At which biaxial strain in the (0001) plane does the density of GaIn3Se2S2 (P3m1) come to 4.759 g/cm³, within 0.010 g/cm³? We determine this with PBE+D3(BJ) in the unnamed plane-wave code. The available settings are 0, +1.5, +3 and +4.5 %, and no others.

A first calculation at 0 % gives 4.980 g/cm³. The current result is too high. It is known that stretching a crystal usually lowers its density. The search accordingly steps to +1.5 %, where the value becomes 4.894 g/cm³. From a linear estimate through the last two runs, the target lies at about +3.9 %. The closest setting we can use is +4.5 %, which gives 4.755 g/cm³. The value falls within the tolerance, and the search concludes here.

The runs described so far appear in the following table in the order of their completion.

| strain (%) | density (g/cm³) |
|---|---|
| 0 | 4.980 |
| 1.5 | 4.894 |
| 4.5 | 4.755 |